**Searching crystals that contain magnesium for a target formation energy**

This section searches 15 crystals that contain magnesium for a formation energy of -1.94 eV/atom, with a tolerance of 0.09 eV/atom. Each candidate is calculated in turn with r2SCAN using VASP 6.6.1.

The table below lists the mean nearest-neighbour distance of every candidate, taken from earlier calculations.

| candidate | mean nearest-neighbour distance (Å) |
|---|---|
| Y2MgO4 (I4/mmm) | 2.0301 |
| Na2Mg3P2S (P4/mmm) | 2.6172 |
| MgBeCd2S4 (P3m1) | 2.3572 |
| MgCd2O3 (Cm) | 2.0624 |
| MgSnPbTe3 (P3m1) | 3.1046 |
| MgZn3O4 (R-3m) | 2.1222 |
| MgCdSnS3 (P3m1) | 2.7140 |
| SrMgTe2 (P4/mmm) | 3.1986 |
| Mg3Zn2Hg3S8 (C2/m) | 2.4023 |
| Mg2Zn2SeS3 (Pmm2) | 2.3861 |
| Mg6TeSO12 (R-3) | 1.8538 |
| Mg3Sb2 (Pn-3m) | 2.8661 |
| Mg5In (R32) | 3.1442 |
| MgSiP2O8 (Amm2) | 1.5807 |
| MgSiN2 (R3m) | 1.7792 |

Among crystals that contain magnesium, a larger mean nearest-neighbour distance mostly goes with a higher formation energy, according to earlier results. The search makes use of this.

The first candidate is MgCdSnS3, with a formation energy of -0.89 eV/atom. Too high a value calls for a smaller mean nearest-neighbour distance, so MgZn3O4 (2.1222 Å) follows. It gives -1.93 eV/atom. This crystal fulfils the condition, which concludes the search.